A band gap of 4.8 eV, within 0.1 eV, is looked for among 16 crystals of space group R3. Candidates are calculated singly with PBE+D3(BJ) in CP2K. Prior to these calculations, the structures were relaxed with PBEsol. The mean atomic mass is already known for each candidate and is listed below.

```
candidate      mean atomic mass (u)
Si3Ge3N8                       29.6
Zn3TeO6                        42.0
MgCdSn2O6                      47.0
Si5SnC6                        27.6
Ga2InP3                        57.9
Ba3Al3SiGe2H3                  55.8
MgZn2O3                        33.8
Ga2InN3                        49.4
MgZn4CdO6                      41.2
Zn2CdO3                        48.5
AlGa2InO6                      37.7
GaIn3O6                        51.0
Al3GaO6                        24.7
Al3InO6                        29.2
Zn2SiSnO6                      37.4
Ga2InSb3                      103.3
```

Previous calculations on crystals of space group R3 mostly show a smaller band gap for those with a higher mean atomic mass. The search was guided accordingly. Zn2SiSnO6 is calculated first, and its band gap comes out as 2.3 eV. Since the value is too low, a lower mean atomic mass is looked for. Al3GaO6 (24.7 u) is chosen and gives 4.8 eV. The search is complete at this point. The crystal sought is this one, found after two runs.